### Target Fermi velocity among crystals that contain titanium

A crystal with a Fermi velocity of 4.505 ×10⁵ m/s, within 0.100 ×10⁵ m/s, is sought among 13 crystals that contain titanium. One candidate at a time is calculated with rVV10 in VASP.

The volume per atom of each candidate is known from earlier calculations. The values are listed below.

```json
[
  {"candidate": "TiAl2", "structure": "Immm", "volume per atom (Å³)": 16.305},
  {"candidate": "TiV", "structure": "WC type", "volume per atom (Å³)": 15.572},
  {"candidate": "TiAg", "structure": "P4/nmm", "volume per atom (Å³)": 17.638},
  {"candidate": "TiC", "structure": "rock salt", "volume per atom (Å³)": 10.350},
  {"candidate": "TiTe2", "structure": "CdI2 type", "volume per atom (Å³)": 28.083},
  {"candidate": "TiNbN2", "structure": "P4/mmm", "volume per atom (Å³)": 10.488},
  {"candidate": "TiNb", "structure": "CsCl type", "volume per atom (Å³)": 17.664},
  {"candidate": "TiCl2", "structure": "CdI2 type", "volume per atom (Å³)": 19.841},
  {"candidate": "TiGeSnC", "structure": "R3m", "volume per atom (Å³)": 20.149},
  {"candidate": "TiAl3", "structure": "I4/mmm", "volume per atom (Å³)": 15.854},
  {"candidate": "TiSn", "structure": "NiAs type", "volume per atom (Å³)": 22.898},
  {"candidate": "TiSeS", "structure": "P3m1", "volume per atom (Å³)": 21.060},
  {"candidate": "HfTiN2", "structure": "R3m", "volume per atom (Å³)": 13.685}
]
```

Earlier results for crystals that contain titanium show that those with a larger volume per atom mostly have a lower Fermi velocity. This guides the choice among the candidates. The search starts with TiTe2, which gives 3.673 ×10⁵ m/s. This result is too low, so the next candidate should have a smaller volume per atom. It is TiSn, with a volume per atom of 22.898 Å³, and gives 2.794 ×10⁵ m/s. TiSn does not follow the rule of thumb, as its result moved away from the target. Other factors besides the volume per atom play a role. Since the value is too low, TiAl2 is taken next for its smaller volume per atom of 16.305 Å³. The result is 3.187 ×10⁵ m/s. Too low a result calls for a smaller volume per atom. The candidate TiNbN2, at 10.488 Å³, gives 7.370 ×10⁵ m/s. A straight line through the last two results puts the target at a volume per atom of about 14.472 Å³. Of the remaining candidates, HfTiN2 comes nearest, with 13.685 Å³. It gives 4.472 ×10⁵ m/s. This crystal is the one that was sought. Its value matches the target of 4.505 ×10⁵ m/s within the tolerance.